At which biaxial strain in the (0001) plane would the mean nearest-neighbour distance of Zn5Hg2SeS6 (R3m) come to 2.3621 Å, within 0.0009 Å? This was determined by WC calculations in SIESTA 5.4.2. Only the settings -2.25, -1.5, -0.75 and 0 % were available for the runs.

At 0 %, the first run gave 2.3730 Å. At this point the result was too high. It is known that stretching a crystal usually moves its atoms apart. The search therefore moved to −1.5 %, which gave 2.3639 Å. The last step had gone the right way but not far enough, so the next run was made at −2.25 %, further on. It gave 2.3596 Å. Between the neighbouring settings −2.25 % and −1.5 % the result crossed the target of 2.3621 Å, but neither setting gave a value within the tolerance, so no setting was found. The closest was −1.5 % at 2.3639 Å. On a straight line between the two results, the target was reached at about −1.81 %.